### Screening crystals that contain manganese by shear modulus

Among 13 crystals that contain manganese, we search for a shear modulus of 34.3 GPa, with a tolerance of 2.0 GPa. The shear modulus is calculated for one candidate after another, with PET-OMat-S in UPET 0.3.1.

For each candidate, the volume per atom is already known from earlier calculations. The table shows these values.

| candidate | structure | volume per atom (Å³) |
|---|---|---|
| Mn3Ru3AsP2 | P-6 | 13.61 |
| ZrMnNi2 | Amm2 | 14.68 |
| Mn3Fe2 | I4/mmm | 11.11 |
| Ba3CaMn4O12 | P-3m1 | 12.99 |
| Mn3Ge | Pm-3n | 11.72 |
| Mn2FeCo | Pmm2 | 10.40 |
| MnIn2Ni | P4/mmm | 16.59 |
| MnNi9Pt2 | P4/mmm | 11.84 |
| Mn3Co3Sn2 | P-4m2 | 14.03 |
| MnZnS2 | Cm | 21.17 |
| Mn2FeNi5 | Pmmm | 11.38 |
| MnF2 | P4_2/mnm | 13.81 |
| Mn2InB2 | Cmmm | 10.57 |

Among crystals that contain manganese, a larger volume per atom mostly goes with a lower shear modulus. This is known from earlier results. It guided my choice.

First we calculate Ba3CaMn4O12. It gives 64.3 GPa.

This is too high. So we pick a crystal with a larger volume per atom: MnIn2Ni, with 16.59 Å³. It gives 34.3 GPa.

The value is close enough to 34.3 GPa. This crystal is the answer.